Adjusting share of Sn replaced by Si to set the volume per atom of Sn4Se7S (C2)

Calculations with r2SCAN in the unnamed plane-wave code were used to find the share of Sn replaced by Si at which the volume per atom of Sn4Se7S (C2) came to 31.373 Å³, to within 0.300 Å³. Runs were available for 0, 25, 50, 75 and 100 %, and only for these.

The search began at 50 %, which gave 29.066 Å³.

A second run was made at 100 %, because the value was too low and one run did not show the direction. This run gave 25.962 Å³.

The previous step led away from the target, so a run at 0 %, on the opposite side, followed, giving 32.090 Å³.

At 25 %, between 0 % and 50 %, where the target had been bracketed, the result was 30.645 Å³.

Neither 0 % nor 25 % gave a result within the tolerance, although the target of 31.373 Å³ lay between their results and no available setting lay between them. The closest result was 32.090 Å³, for 0 %. A straight line between the two results reached the target at about 12 %.